**Minimum direct gap of TeSe5 (C2) as a function of biaxial strain in the (010) plane**

Target for TeSe5 (C2): minimum direct gap of 0.27 eV, tolerance 0.01 eV. The setting varied is biaxial strain in the (010) plane. Calculations use PBEsol in GPAW. The available settings are 0, +0.5, +1 and +1.5 %, and no others can be run.

At 0 % the result is 0.30 eV. Too high on the first run, which already used an extreme setting. The search can only continue on the opposite side. +1 % gives 0.24 eV.

The last two runs put the target at about +0.50 % on a straight line. The closest setting, +0.5 %, gives 0.27 eV. The target is met within tolerance after three runs. No further runs.